Calculations with PBE in GPAW are used to find out at which biaxial strain in the (0001) plane the effective electron mass of SiC (P6_3mc) equals 0.464 mₑ, within 0.009 mₑ. Only the following settings are available for runs: -1.6, -0.8, 0, +0.8 and +1.6 %.

At 0 %, the starting point, the result is 0.502 mₑ. We are above the target and do not yet know in which direction the value falls, so a second run is made at +1.6 %. It yields 0.459 mₑ. Since this is within the tolerance, the search is finished after two runs.